# Finding the right number of layers for the band gap of GaInSe2 (R3m)

The goal is to find the number of layers at which the band gap of GaInSe2 (R3m) comes to 0.52 eV, give or take 0.05 eV. The tool for this is PBEsol+D3(BJ), run in VASP 6.6.1. Before these calculations, the structures had already been relaxed with PBE+D3(BJ). Runs were possible at a fixed set of values, namely 1, 2, 3 and 4 layers.

A first run at 3 layers returns 0.70 eV. The result lies above the target. A second run, at 4 layers, is needed to find the direction. It yields 0.53 eV. At 4 layers, the result is 0.53 eV. That meets the target of 0.52 eV. The search took two runs.